At which share of S replaced by Te does the lattice parameter a of CuInS2 (I-42d) reach 6.33 Å, within 0.04 Å? We answer this with optPBE-vdW calculations in VASP 6.6.1. The available settings are 0, 25, 50, 75 and 100 %, and no others can be used for a run.

Our first calculation is at 75 %. It gives 6.15 Å. We are below the target and need a second point to find the direction. At 100 % the result is 6.33 Å. Since this lies within the tolerance, we stop here.